Question: which pressure brings the volume per atom of MgZn2O3 (Imm2) to 11.8 Å³, within 0.1 Å³? We use r2SCAN calculations in VASP 6.6.1 to find out. Only the settings 0, 5, 10, 15 and 20 GPa can be used for the runs.

At 15 GPa, the first run gives 10.8 Å³. The value so far is too low. Since pressure lowers the volume per atom, we move to 5 GPa. It gives 11.5 Å³. From the last two runs, a straight line points to about 0.7 GPa. We use 0 GPa, the nearest available setting. The result is 11.8 Å³. This is close enough to 11.8 Å³. We stop after three runs.